### Finding the share of W replaced by V that gives WS2 (R3m) a chosen lattice parameter c

The question is at which share of W replaced by V the lattice parameter c of WS2 (R3m) reaches 18.0912 Å, within 0.0200 Å. Calculations with PBE+D3(BJ) in GPAW 26.7.0 answer it. The calculations cover only the settings 0, 8.33, 14.29 and 25 %.

A first run is made at 25 %. The result is 17.6289 Å. Too low a result at the end of the range leaves only one direction open. The first run gave such a result. The next run therefore uses 8.33 %. It yields 17.8357 Å.

The result moved the right way, not far enough. The search goes on to 0 %, which gives 18.1010 Å. This is within the tolerance. The search ends here.